### Finding a match for a specified volume per atom among crystals of space group I4mm

We searched among 11 crystals of space group I4mm for one with a volume per atom of 16.6 Å³, within 0.5 Å³, calculating the volume per atom with LDA in VASP for one candidate at a time. Each candidate's mean atomic mass was known beforehand and is given in the table below.

| candidate | mean atomic mass (u) |
|---|---|
| LaMgScO4 | 38.9 |
| RbBaLi2Se4 | 69.1 |
| Ge3Sn2TeSe4 | 89.9 |
| TaVO5 | 44.6 |
| SrLi2TaNbO7 | 40.6 |
| Al6CuIrMo | 57.1 |
| BaSrRuO4 | 55.7 |
| RbSrLi2Se4 | 62.9 |
| YBiTeO2 | 91.5 |
| WSiGe | 94.9 |
| TiNiCu | 56.7 |

Earlier results for crystals of space group I4mm link a higher mean atomic mass to a larger volume per atom in most cases, and this tendency served as a guide in choosing among them.

The first candidate, Ge3Sn2TeSe4, gives a volume per atom of 24.1 Å³.

This is above the target, so we turned to a crystal with a lower mean atomic mass, namely TiNiCu (56.7 u), which gives 12.1 Å³.

Going by a linear estimate through the last two results, the target lies at a mean atomic mass near 69.2 u. Among the remaining crystals, RbBaLi2Se4 is closest with 69.1 u, and it gives 24.2 Å³.

A straight line through the last two results puts the target at a mean atomic mass of about 61.3 u. Of the candidates left, RbSrLi2Se4 comes nearest, with 62.9 u. It gives 22.9 Å³.

The value exceeds the target, and we therefore selected Al6CuIrMo, whose mean atomic mass of 57.1 u is lower. Its calculation gives 16.6 Å³.

This candidate is accordingly the crystal in question, which brought the search to an end.